Among 12 crystals of space group P-62m, the crystal with a Young's modulus of 196 GPa, within 20 GPa, was searched for by calculating candidates individually with r2SCAN in the unnamed plane-wave code. Values of volume per atom for each candidate, taken from earlier calculations, are listed below.

```
candidate  volume per atom (Å³)
ThRb2F6                  17.339
ThCs2F6                  19.370
ThNa2F6                  13.008
Fe6Ge2C                  11.113
Zr6TeSe5                 20.692
TaMo2N3                  10.322
YMgAg                    23.464
YAgGe                    20.659
YAgSi                    19.991
ThK2F6                   15.817
BaCl2                    29.445
Ta2VN3                   10.802
```

Earlier data for crystals of space group P-62m suggest that the volume per atom and the Young's modulus vary in opposite directions: where the volume per atom is larger, the Young's modulus is mostly lower. The choice of candidates followed this pattern.

1. We began with YAgSi, for which the Young's modulus was calculated to be 147 GPa.
2. With the result below the target, the search moved to ThRb2F6, whose volume per atom is smaller at 17.339 Å³, and obtained 54 GPa.
3. ThRb2F6 did not follow the expected trend and moved the result away from the target. Since the volume per atom evidently does not account for everything, further candidates were calculated. To raise the value, a candidate with a smaller volume per atom was selected. ThNa2F6, with 13.008 Å³, gave 66 GPa.
4. Since the value was too low, TaMo2N3 was calculated next, its volume per atom of 10.322 Å³ being smaller. The result was 479 GPa.
5. Fitting a straight line to the last two results suggests a volume per atom of roughly 12.163 Å³. Fe6Ge2C, at 11.113 Å³, is the closest of the candidates left and gave 202 GPa.

This crystal thus satisfies the target of 196 GPa and concludes the search.